For GeN2 (Pa-3), we vary the thickness of a film with (001) faces until the electron affinity matches 2.89 eV to within 0.01 eV, calculated with HISS in the unnamed plane-wave code. The crystal structures were relaxed beforehand with HSE06. The accessible settings are restricted to 4.7, 7, 9.4 and 11.7 Å.

A first calculation at 7 Å returns 3.11 eV.
The value is too high. To learn which way to move, a second run at 11.7 Å is made, giving 2.89 eV.
This lies within the tolerance, and the search ends after two runs.